## Screening crystals of four elements for a target mean nearest-neighbour distance

The question addressed here is which of 12 crystals of four elements has a mean nearest-neighbour distance of 2.868 Å, within 0.030 Å. The mean nearest-neighbour distance is calculated with r2SCAN in GPAW 26.7.0, one candidate at a time.

The known mean atomic masses of the candidates are listed in the table below.

| candidate | structure | mean atomic mass (u) |
|---|---|---|
| Al3AsPN | P3m1 | 33.47 |
| TaCoSi2Ge2 | R3m | 73.55 |
| BiSbTe2Se | Cm | 132.98 |
| ScTa2InO8 | Cm | 54.14 |
| Ba2ScNbS6 | Fm-3m | 60.49 |
| K2TeBrF6 | Fm-3m | 39.97 |
| CoNi2Pt3Si3 | I-4m2 | 93.98 |
| NbMo2Si5Ge | Cm | 55.32 |
| Mg3ZnTe2Se2 | Cmmm | 68.93 |
| LaYAl2O6 | R32 | 37.78 |
| CdCu2SnTe4 | Ama2 | 108.58 |
| ScTaSn2O6 | Fm-3m | 55.93 |

Among crystals of four elements, a higher mean atomic mass has mostly gone with a larger mean nearest-neighbour distance in earlier results, and the search makes use of this.

The first crystal calculated is K2TeBrF6, with the result 2.387 Å. This is too low, so a crystal with a higher mean atomic mass is taken next: CoNi2Pt3Si3, whose mean atomic mass is 93.98 u. It gives 2.400 Å. The result lies below the target. Moving to a higher mean atomic mass, the next candidate is BiSbTe2Se, at 132.98 u, and it gives 2.909 Å. Since the value is too high, a candidate with a lower mean atomic mass follows, namely CdCu2SnTe4 with 108.58 u. The calculation gives 2.644 Å. After four runs, no crystal satisfying the criterion has been found. The results obtained and the rule that directed the search indicate a mean atomic mass in the range from 108.58 u to 132.98 u for the wanted crystal. No candidate that has not yet been tried lies in this range. The nearest value recorded is 2.909 Å, for BiSbTe2Se.